Goal of this workflow: among 12 crystals that contain silicon, find one whose minimum direct gap is within 0.20 eV of 1.41 eV. The candidates are calculated one at a time in VASP 6.6.1 at the r2SCAN+rVV10 level. The geometries going into these calculations come from a prior relaxation with r2SCAN.

We already have the mean atomic mass of all candidates. Here it is:

\begin{tabular}{lrr}
\hline
candidate & structure & mean atomic mass (u) \\
\hline
SnSiO4 & Cmmm & 35.13 \\
Ru4Si3Ge & R3 & 70.15 \\
SiGe2 & Imma & 57.78 \\
CdSiAsP & I2\_12\_12\_1 & 61.60 \\
MgCdSiGeO6 & R3 & 33.34 \\
CdCu2SiTe3Se & Cm & 91.17 \\
BSi2As & I-42d & 35.48 \\
ScTaSiGeO8 & I-4m2 & 37.88 \\
MgSiAs2 & I-42d & 50.56 \\
Si3SnO8 & P3m1 & 27.58 \\
ZrSi2GeO8 & P3 & 29.00 \\
ZrSi2GeO8 & P3m1 & 29.00 \\
\hline
\end{tabular}

Previous results for crystals that contain silicon show minimum direct gap mostly decreasing as mean atomic mass increases, so the candidates are chosen with that in mind.

For Ru4Si3Ge, the first candidate, we get 0.36 eV.

Too low, so we pick a candidate with a lower mean atomic mass. SiGe2 has 57.78 u and gives 0.59 eV.

We need to go up, so we try MgSiAs2, whose mean atomic mass of 50.56 u is lower. The calculation gives 1.47 eV.

This crystal meets the target within the tolerance. The search took three runs in total.